### A screen of crystals of three elements for a target density

The question is which of 13 crystals of three elements has a density of 7.27 g/cm³, within 0.20 g/cm³. The density is calculated for one candidate at a time with PBE in VASP. The candidates and their known mean atomic masses are listed below.

| candidate | structure | mean atomic mass (u) |
|---|---|---|
| Sr3CuH2 | P-6m2 | 54.7 |
| CdSb2O2 | R-3m | 77.6 |
| InBBi2 | P-4m2 | 135.9 |
| ZnBe2O3 | Cc | 21.9 |
| GaSeF | Amm2 | 55.9 |
| TiNb2As3 | P6/mmm | 76.4 |
| Nd3Si2I | Immm | 102.6 |
| HfSi2O6 | C222 | 36.7 |
| SrTiC2 | P6/mmm | 39.9 |
| Zr2NbTe4 | P-3m1 | 112.3 |
| Hf2TaN2 | P4/mmm | 113.2 |
| CsSi4Sb2 | Fmmm | 69.8 |
| LiTiH3 | I4/mcm | 11.6 |

The choice of candidate follows a rule for crystals of three elements. In earlier results, a higher mean atomic mass mostly came with a higher density.

For GaSeF, the first candidate, the density is 3.56 g/cm³. A result that is too low calls for a higher mean atomic mass. The candidate Nd3Si2I has 102.6 u. It yields 4.89 g/cm³. The value is too low. The search moves to a higher mean atomic mass. For InBBi2, with 135.9 u, the result is 7.54 g/cm³. The target is lower. Hence Hf2TaN2 is tried, whose mean atomic mass is lower at 113.2 u. Its value is 12.98 g/cm³. The step to Hf2TaN2 went the wrong way. The rule of thumb does not always hold. The mean atomic mass is one factor among others. Since the result is too high, we pick a crystal with a lower mean atomic mass, namely Zr2NbTe4 (112.3 u), and get 7.18 g/cm³. With this result the search is complete after five runs. This crystal is the answer.